The question is which of 13 crystals that contain tantalum has a density of states near the Fermi level of 0.990 states/eV per atom, within 0.030 states/eV per atom. The density of states near the Fermi level is calculated with r2SCAN in the unnamed plane-wave code, one candidate at a time.

Values of the mean nearest-neighbour distance from earlier calculations are available for all candidates and are given in the table.

```
candidate,structure,mean nearest-neighbour distance (Å)
TaW2N3,P-6m2,2.20
ZrTaAlC,P-6m2,2.40
TaNb2N3,P-6m2,2.22
TaMo3,P4/mmm,2.75
Ta3Mo,Cmcm,2.80
TaWMoN3,P3m1,2.18
Ta3W,Fm-3m,2.83
TaAlNiIr,P4mm,2.56
SrCaTa2O6,P4/mmm,2.17
TaAl6W,Cmmm,2.70
TiTa2NbN4,I-4m2,2.17
Ta2Nb,CdI2 type,2.84
TaWMoAs3,R3,2.57
```

Earlier results for crystals that contain tantalum show that those with a larger mean nearest-neighbour distance mostly have a higher density of states near the Fermi level, and this trend guided the choice.

A calculation for TaAl6W, the first candidate, yields 0.321 states/eV per atom. This is too low, so a crystal with a larger mean nearest-neighbour distance is taken next: Ta2Nb, with a mean nearest-neighbour distance of 2.84 Å. It gives 1.252 states/eV per atom. A linear estimate from the two latest results places the target near a mean nearest-neighbour distance of 2.80 Å. The nearest remaining crystal is Ta3Mo (2.80 Å), which yields 0.970 states/eV per atom. The target is reached by Ta3Mo, whose value is 0.970 states/eV per atom.